**Target minimum direct gap for SrHfO3 (P4/mbm): search over biaxial strain in the (110) plane**

At which biaxial strain in the (110) plane does the minimum direct gap of SrHfO3 (P4/mbm) come to 3.680 eV, within 0.010 eV? Calculations with PBEsol in GPAW are used to answer this. Runs can be performed at -4.5, -3, -1.5 and 0 %, and at no other setting.

A first calculation at -4.5 % gives 3.481 eV. The first run used the extreme setting at one end of the available range, and its value was already too low. Only settings on one side of it could therefore raise the value, and the next run used -1.5 %, which gave 3.684 eV. The result agrees with the target of 3.680 eV within the tolerance, so no further runs were made.